## Screening crystals that contain nickel for a specified Debye temperature

For 15 crystals that contain nickel, the aim was to find one with a Debye temperature of 372 K, within 10 K. The Debye temperature was obtained one candidate at a time, with PET-OMat-S in UPET 0.3.1. The following table lists the mean atomic mass of each candidate, as already known:

| candidate | structure | mean atomic mass (u) |
|---|---|---|
| Ni2CuAuSn2 | P-3m1 | 102.6 |
| Fe2Ni8PdPt | P2/m | 73.6 |
| HfNiSi4 | R-3m | 58.3 |
| CaCoNiSn2 | I-4m2 | 79.0 |
| Ni2AuSn | Cmcm | 108.3 |
| MnNi2Cu2 | I4/mmm | 59.9 |
| Mn5Ni4Pt3 | Pm | 91.2 |
| Hf2NiRuSi2 | R-3m | 95.5 |
| NiPd2Pt | Pmm2 | 116.7 |
| CoNiPt6Si8 | Cm | 94.5 |
| In2Ni3Cu3 | Pmm2 | 74.5 |
| FeCo4Ni4 | I4/mmm | 58.5 |
| Ni2Pd | C2/c | 74.6 |
| Fe5Co2Ni3 | P2/m | 57.3 |
| AlIn3Ni2 | Cmmm | 81.5 |

For crystals that contain nickel, a higher mean atomic mass has been found in earlier results to go mostly with a lower Debye temperature. The choice was guided by this. The search was started with Hf2NiRuSi2, which gave 284 K. To bring the result up, CaCoNiSn2 was taken next, as its mean atomic mass of 79.0 u is lower. It gave 145 K. The result for CaCoNiSn2 moved away from the target, against the rule of thumb, so the mean atomic mass is not all that counts. The search was continued. To bring the result up, Fe5Co2Ni3 was taken next, as its mean atomic mass of 57.3 u is lower. It gave 394 K. A straight line through the last two results puts the target at a mean atomic mass of about 59.2 u. Of the candidates left, MnNi2Cu2 comes nearest (59.9 u), and it gave 390 K. Too high a result was obtained, and the next candidate, Fe2Ni8PdPt, was picked for its higher mean atomic mass of 73.6 u. Its result is 412 K. The rule of thumb did not hold for Fe2Ni8PdPt: its result lies further from the target. So more than the mean atomic mass counts, and further candidates were calculated. To bring the result down, Ni2Pd was taken next, as its mean atomic mass of 74.6 u is higher. It gave 370 K. This lies within the tolerance, and the search was stopped after six runs, with this crystal as the result.